The task here is to find the pressure that brings the minimum direct gap of ZrHfC2O8 (I-4m2) to 4.766 eV, with a tolerance of 0.007 eV. The answer comes from calculations with PBEsol using GPAW. Calculations are available only at the following settings: 0, 1.5, 3 and 6 GPa.

Our starting point is 0 GPa, which gives 4.621 eV. Since the first run already sat at one end of the range of settings and its value was too low, the remaining candidates all lie on one side of it. Of these, 3 GPa comes next, and it gives 4.694 eV. If we draw a straight line through the last two results, it meets the target near 6.0 GPa. We run at 6 GPa, the closest setting available, and obtain 4.763 eV. With this, the target of 4.766 eV is met within the tolerance, and the search is complete.

All the runs discussed so far appear in the table below, listed in the order they were done.

| pressure (GPa) | minimum direct gap (eV) |
|---|---|
| 0 | 4.621 |
| 3 | 4.694 |
| 6 | 4.763 |